Finding the right biaxial strain in the (0001) plane for a target volume per atom of SiC (wurtzite)

For SiC (wurtzite), which biaxial strain in the (0001) plane brings the volume per atom to 10.214 Å³, give or take 0.030 Å³? We find out by running PBE in VASP 6.6.1. In this set of calculations, runs are possible at -1.5, -0.75, 0, +0.75 and +1.5 % and nowhere in between.

We start at 0 % and get 10.496 Å³. The current value is too high. From physics, stretching a crystal usually gives it more volume, so the search moves on to −0.75 %. The result is 10.354 Å³. The last two runs, joined by a straight line, point to roughly −1.49 %. We take −1.5 %, the nearest option, which gives 10.213 Å³. This lands close enough to 10.214 Å³, and we stop.